I search for the pressure that gives ZrSe2 (CdI2 type) a lattice parameter c of 5.86 Å (tolerance 0.01 Å), calculating with MACE-MPA-0+D3(BJ) in MACE 0.3.16. Runs are possible at 0, 1.5, 3 and 4.5 GPa only, so I have to work with those points.

Starting point: 0 GPa, giving 6.12 Å. Pressure usually shortens the lattice parameters. With the current value too high, that points me to 1.5 GPa, and the run there gives 5.98 Å. A straight line through the last two runs reaches the target at about 2.8 GPa. The nearest available setting is 3 GPa, which gives 5.91 Å. The linear estimate from the last two runs is about 4.1 GPa. Nearest setting available: 4.5 GPa. Result: 5.86 Å. This is close enough to 5.86 Å, and the search ends.